### Matching a target minimum direct gap within a set of crystals that contain germanium

The question addressed is which of 9 crystals that contain germanium reaches a minimum direct gap of 1.8 eV, within 0.1 eV. The minimum direct gap is obtained candidate by candidate from rev-vdW-DF2 calculations in CP2K.

Values of the mean nearest-neighbour distance from earlier calculations are listed below for all candidates.

```
candidate   structure  mean nearest-neighbour distance (Å)
Ti3GeO8          Cmmm                                 1.94
SiGe             R-3m                                 2.42
GeSnTeSe       Pmn2_1                                 2.78
BaGeF4         P4/nmm                                 2.27
Sc2GeTe4        I-4m2                                 2.90
Si5GeC4           I-4                                 1.96
ScGe2SbTe5       P3m1                                 2.96
GeTe             Pnma                                 2.91
Si2GeN4           R3m                                 1.86
```

The choice of candidates is guided by earlier results for crystals that contain germanium, in which a larger mean nearest-neighbour distance mostly accompanies a smaller minimum direct gap. Starting with Si5GeC4, one obtains a minimum direct gap of 1.1 eV. The value is below the target. A smaller mean nearest-neighbour distance is therefore sought, and Si2GeN4 (1.86 Å) is calculated next, giving 2.5 eV. According to a linear estimate based on the last two results, the target corresponds to a mean nearest-neighbour distance of about 1.91 Å. Ti3GeO8, at 1.94 Å, is the closest candidate remaining and gives 1.4 eV. The screening stops here without a result. Taken together, the computed values and the selection rule indicate a mean nearest-neighbour distance between 1.86 Å and 1.94 Å for the wanted crystal, and none of the candidates still untried lies in that range. The value closest to the target of 1.8 eV was 1.4 eV, obtained for Ti3GeO8.